The aim is a crystal with a degree of spin polarisation near the Fermi level of 63.0 %, within 1.0 %, chosen from 11 crystals that contain chromium. Candidates are calculated one by one with AM05 in VASP. For the structures I relied on a prior relaxation with PBEsol, a separate method from the one behind these numbers.

The table below lists the mean atomic mass of each candidate, which is already known.

```
candidate  structure  mean atomic mass (u)
Ti2CrN3        P-3m1                 31.63
HfNbCrN3        P3m1                 60.90
CrMo2N      P6_3/mmc                 64.48
CrWCN          I-4m2                 65.46
CrFeTe2        P-3m1                 90.76
Nb2CrCN2        Immm                 46.31
NbCrSiC          R3m                 46.25
Cr2Te3           R-3                 97.36
ZrTi3CrN5       I4mm                 35.69
TaCrN2            Cm                 65.24
Ti3CrMoN5       I4mm                 36.16
```

For crystals that contain chromium, I know from earlier results that the degree of spin polarisation near the Fermi level mostly rises with the mean atomic mass. Where I need a higher degree of spin polarisation near the Fermi level, I pick a candidate whose mean atomic mass is higher.

My first choice is Ti2CrN3, with a result of 17.5 %. Too low, then. I move to CrFeTe2, whose mean atomic mass is higher at 90.76 u, and get 63.1 %. That is within the tolerance, so this is the crystal I was looking for.